### Matching a target maximum zone-centre phonon frequency without LO shift within a set of crystals of two elements

Among 16 crystals of two elements, we look for a maximum zone-centre phonon frequency without LO shift of 1529.93 cm⁻¹. A deviation of up to 30.00 cm⁻¹ is accepted. Candidates are calculated one by one with PBEsol, using the unnamed plane-wave code.

We already know the mean nearest-neighbour distance of every candidate from earlier calculations. Here they are.

```
candidate           mean nearest-neighbour distance (Å)
Co5B2 (C2/c)                                     1.9989
TiP2 (P6/mmm)                                    2.4955
RuB2 (Pmmn)                                      1.9279
In3Cu2 (C2/m)                                    2.7110
ZrSn2 (Cmcm)                                     2.9573
InCl2 (Pnna)                                     2.5113
LiGa3 (Cu3Au type)                               2.8228
Al6Ru (R-3)                                      2.6911
Mg3Bi2 (P-3m1)                                   2.9591
ZnS (R3m)                                        2.3189
LaC6 (P6_3/mmc)                                  1.6280
PtBi2 (Pa-3)                                     2.7772
Al2S3 (Cc)                                       2.2263
NaIn2 (P6/mmm)                                   3.0814
ZnO (P6_3mc)                                     1.9692
Ta7Ir (Pm-3)                                     2.6440
```

Among crystals of two elements, earlier results link mean nearest-neighbour distance and maximum zone-centre phonon frequency without LO shift: those with a larger mean nearest-neighbour distance mostly have a lower maximum zone-centre phonon frequency without LO shift. This helps us pick.

1. We calculate ZnS first. It gives 337.90 cm⁻¹.
2. Since the result is too low, we choose a crystal with a smaller mean nearest-neighbour distance. This is LaC6, at 1.6280 Å. Its result is 1536.93 cm⁻¹.

That matches the target. The search stops here.